**Determination of the pressure at which Cs2AuPtO6 (Fm-3m) attains a given volume per atom**

The question to be answered is at which pressure the volume per atom of Cs2AuPtO6 (Fm-3m) reaches 14.455 Å³, within 0.100 Å³. It is answered by calculations with PBE in VASP 6.6.1. Calculations can be carried out at the following settings only: 0, 5, 10, 15 and 20 GPa.

First, the calculation is carried out at 0 GPa. The result is 15.445 Å³. The next setting is fixed by the observation that pressure lowers the volume per atom. As the present value is too high, the run is made at 10 GPa. It gives 13.922 Å³. The linear estimate from the last two runs is about 6.5 GPa. Since 5 GPa is the nearest available setting, it is chosen, and it gives 14.514 Å³. At 5 GPa, a value of 14.514 Å³ is found, which meets the target. The search is therefore complete.